# Finding the pressure that brings La2NiSnO6 (P4/mmm) to a chosen lattice parameter a

We look for the pressure that brings the lattice parameter a of La2NiSnO6 (P4/mmm) to 3.924 Å, within 0.003 Å, using PBEsol calculations in VASP 6.6.1. Only the settings 0, 3, 6, 9 and 12 GPa are available for calculation.

At 6 GPa, the calculation returns 3.905 Å. The value so far is too low. Since pressure usually shortens the lattice parameters, the next run moves to 0 GPa, which gives 3.941 Å. Fitting a straight line to the last two runs, we expect the target at about 2.8 GPa. The run at 3 GPa, the nearest setting, returns 3.923 Å. This result lies close enough to the target of 3.924 Å, and the search ends after three runs.